The task: find one of 11 crystals of space group P-4m2 whose isotopically pure lattice thermal conductivity at 300 K is 85.7 W/(m K), within 3.0 W/(m K). We calculate candidates one by one with PET-MAD-S 1.6 in UPET 0.3.1. For each candidate, earlier calculations provide the transverse speed of sound. We list these values below.

```json
[
  {"candidate": "Al2GaInSb4", "transverse speed of sound (km/s)": 2.2},
  {"candidate": "MgZnSe2", "transverse speed of sound (km/s)": 2.3},
  {"candidate": "AlInP2", "transverse speed of sound (km/s)": 3.2},
  {"candidate": "TiSnC2", "transverse speed of sound (km/s)": 3.3},
  {"candidate": "CdZnS2", "transverse speed of sound (km/s)": 2.3},
  {"candidate": "MgHgSe2", "transverse speed of sound (km/s)": 1.7},
  {"candidate": "Cd2SeS", "transverse speed of sound (km/s)": 1.7},
  {"candidate": "MgCdSe2", "transverse speed of sound (km/s)": 2.0},
  {"candidate": "GaBP2", "transverse speed of sound (km/s)": 4.7},
  {"candidate": "ScInN2", "transverse speed of sound (km/s)": 3.1},
  {"candidate": "YGaN2", "transverse speed of sound (km/s)": 2.8}
]
```

Among crystals of space group P-4m2, a higher transverse speed of sound mostly goes with a higher isotopically pure lattice thermal conductivity at 300 K, as earlier results show. This guides our next pick. The first candidate is Cd2SeS. Its isotopically pure lattice thermal conductivity at 300 K comes out as 9.7 W/(m K). We need a higher value, so we move to a higher transverse speed of sound. TiSnC2 has 3.3 km/s and gives 84.1 W/(m K). This is within the tolerance of the target, and the search stops after two runs.